## A screen of crystals of space group P3m1 by maximum zone-centre phonon frequency without LO shift

This part of the data set asks which of 10 crystals of space group P3m1 has a maximum zone-centre phonon frequency without LO shift of 701.1 cm⁻¹, within 20.0 cm⁻¹. The maximum zone-centre phonon frequency without LO shift is calculated for one candidate at a time with PET-OMAD-S in UPET.

The search uses the mean atomic mass of each candidate, already known and given in this table.

```
candidate,mean atomic mass (u)
Cd3HgSe4,106.7
Si5Ge,35.5
Al2BP3,26.3
ScAlInN3,38.1
Al2InN3,35.1
AuPdSnSb,136.0
Cu2AuCl3,71.7
WMoC,97.3
Mg2CdHgTe4,109.0
ScAlGaN3,30.6
```

Among crystals of space group P3m1, earlier results suggest that the maximum zone-centre phonon frequency without LO shift mostly falls as the mean atomic mass rises. The search uses this to choose the next candidate.

The search starts with Mg2CdHgTe4, whose maximum zone-centre phonon frequency without LO shift turns out to be 259.0 cm⁻¹. The last result is too low, so a crystal with a lower mean atomic mass is next: ScAlGaN3, whose mean atomic mass is 30.6 u. It gives 704.0 cm⁻¹. It matches the target of 701.1 cm⁻¹, so the search ends here.